Setting the in-plane stress of TaNbC (P3m1) by way of the biaxial strain in the (0001) plane

We look for the biaxial strain in the (0001) plane that brings the in-plane stress of TaNbC (P3m1) to 3.72 GPa (tolerance 0.80 GPa), calculating with LDA in SIESTA. Only a fixed set of settings can be run here: -1.5, -0.75, +0.75 and +1.5 %.

At -1.5 %, the result is -8.86 GPa. We are too low at the moment. Since more stretching needs more tensile stress, -0.75 % is the sensible next step. It comes out at -4.21 GPa. The linear estimate from the last two runs is about +0.53 %. The closest available setting is +0.75 %, and it gives 4.18 GPa. This meets the target, and we stop.

The table below lists every run so far, earliest first.

| strain (%) | in-plane stress (GPa) |
|---|---|
| -1.5 | -8.86 |
| -0.75 | -4.21 |
| 0.75 | 4.18 |